This search goes through 10 crystals with the rock-salt structure looking for a lattice thermal conductivity at 300 K of 12.0 W/(m K) (tolerance 0.9 W/(m K)). Each candidate is calculated on its own, using PBEsol in VASP. Earlier calculations give the Debye temperature for all candidates, collected in this table.

| candidate | elastic Debye temperature (K) |
|---|---|
| SrS | 336.5 |
| MgTe | 290.6 |
| SrO | 441.4 |
| BaS | 253.1 |
| CaS | 462.8 |
| CaO | 667.9 |
| MgO | 929.8 |
| NaBr | 217.8 |
| BaTe | 175.5 |
| CaSe | 334.8 |

Among crystals with the rock-salt structure, a higher Debye temperature mostly goes with a higher lattice thermal conductivity at 300 K in earlier results. We use that to guide the choice.

The first run is BaTe, giving 8.0 W/(m K). Below target. Next is NaBr, with a higher Debye temperature (217.8 K). Result: 2.9 W/(m K). Not what the rule of thumb predicted: NaBr is further off. Debye temperature isn't everything here. On to the next. Since the value is too low, we move to SrS, which has a higher Debye temperature (336.5 K). The result is 12.5 W/(m K). This is the crystal we were looking for, found after three runs.